Among 15 crystals of four elements, we seek a minimum direct gap of 1.308 eV, allowing a deviation of 0.100 eV. Calculations with PBE in VASP proceed one candidate at a time. The table below lists the mean nearest-neighbour distance for every candidate, taken from earlier calculations.

```
candidate           mean nearest-neighbour distance (Å)
AlGaInAs3 (Imm2)                                  2.523
SnPb2TeS2 (I4mm)                                  2.860
Na2GaCoO4 (P-3m1)                                 2.093
LuBe2N2Cl (P-6m2)                                 1.993
Sc2TaNbO8 (Cmmm)                                  2.009
Sr2NiTeO6 (C2/m)                                  2.044
MgHf2ZnO6 (Pmc2_1)                                2.045
MgCd2TeSe2 (P3m1)                                 2.670
NaNbBi2O6 (P4mm)                                  2.167
Sc2AlGa3N6 (Cm)                                   2.008
CsRbCd2F6 (Fm-3m)                                 2.454
Ti2InAgO6 (I-42m)                                 2.053
Sc4AlInSb6 (Cm)                                   2.807
YScInN3 (Pm)                                      2.320
Mg2SiGeN4 (Pc)                                    1.853
```

The choice of the next candidate follows a trend seen in earlier results for crystals of four elements: a larger mean nearest-neighbour distance mostly comes with a smaller minimum direct gap.

The first candidate is MgCd2TeSe2, and its minimum direct gap comes out as 0.685 eV. We are below the target and move to AlGaInAs3, whose mean nearest-neighbour distance of 2.523 Å is smaller. This gives 0.274 eV. The result for AlGaInAs3 moves away from the target, against the rule of thumb, so the mean nearest-neighbour distance is not all that counts. We continue the search. Since the result falls short of the target, the next candidate has a smaller mean nearest-neighbour distance. We take Na2GaCoO4 (2.093 Å) and find 1.119 eV. A linear estimate from the last two results places the target near a mean nearest-neighbour distance of 1.997 Å. We take LuBe2N2Cl, the closest of those left at 1.993 Å, and obtain 1.651 eV. Drawing a straight line through the two latest results, we expect the target at a mean nearest-neighbour distance of roughly 2.057 Å. Ti2InAgO6, with 2.053 Å, lies nearest among the rest. It yields 1.380 eV. The crystal therefore satisfies the condition, and the search stops here.